# KAsO2 (Pbcm): choice of biaxial strain in the (100) plane for a target volume per atom

PBEsol calculations in VASP 6.6.1 are used to find the biaxial strain in the (100) plane that gives KAsO2 (Pbcm) a volume per atom of 17.37 Å³. A result within 0.06 Å³ counts as a match. The settings that can be computed are -2, -1, 0, +1 and +2 %.

First run: 18.20 Å³ at +1 %. A value that is too high calls for a change of setting. It is known that stretching a crystal usually gives it more volume. This points to 0 %. With 0 %, the value is 17.91 Å³. The last two points, joined by a straight line, meet the target at about -1.9 %. The closest setting on offer is -2 %. There the value is 17.36 Å³. The search ends here, after three runs. The result is within the tolerance.